# Finding a target ionisation energy among films that contain aluminium

The question was which of 10 films that contain aluminium comes to an ionisation energy of 5.9 eV, within 0.1 eV. I calculated the ionisation energy one candidate at a time with LAK in VASP 6.6.1. The geometries come from an earlier relaxation with PBE, not from these calculations.

Earlier calculations give the band gap for every candidate, and I have collected these in the following table.

| candidate | crystal structure | film | band gap (eV) |
|---|---|---|---|
| Al2SbAs(11-20) | R3m | 4.2 Å | 2.06 |
| Al3PN2(100) | Imm2 | 10.0 Å | 2.40 |
| Al3Ga3Bi2SbAs3(010) | Cm | 12.8 Å | 0.88 |
| Al2GaAs2P(010) | Imm2 | 12.0 Å | 1.72 |
| AlN(10-10) | wurtzite | 8.1 Å | 3.01 |
| Al2GaSb2As(11-20) | P3m1 | 4.3 Å | 1.82 |
| AlInAs2(11-20) | R3m | 8.4 Å | 1.71 |
| AlSb(110) | zinc blende | 8.8 Å | 1.15 |
| AlGaInP3(010) | Cm | 6.0 Å | 1.10 |
| Sc3Al2N5(001) | – | 11 Å, Al at the surface | 0.86 |

Earlier results for films that contain aluminium show that those with a larger band gap mostly have a higher ionisation energy, and I used this to guide the choice.

My first choice was Al2GaAs2P(010), and its ionisation energy turned out to be 5.6 eV.

This was too low, which called for a larger band gap. I chose Al3PN2(100) at 2.40 eV, and the result was 5.7 eV.

Being too low, the result pointed to a crystal with a larger band gap. That was AlN(10-10), at 3.01 eV, with a result of 5.9 eV.

That matches 5.9 eV, so this crystal is the one the search was after.